# Search over share of Ge replaced by Pb for a target lattice parameter a in GeO2 (rutile)

The target is a lattice parameter a of 4.432 Å for GeO2 (rutile), with a tolerance of 0.008 Å. We vary the share of Ge replaced by Pb and compute each setting with PBEsol in the unnamed code. The setup permits runs at 0, 6.25, 12.5 and 25 %. No intermediate or further settings enter the calculation.

We begin with a run at 6.25 %. It gives 4.468 Å. We are above the target and do not yet know the direction, so we probe 25 %. The result is 4.586 Å. A straight line through the two latest runs points to about 0.5 %. The closest available setting, 0 %, returns 4.428 Å. The result meets the target of 4.432 Å within the tolerance, so the search stops here.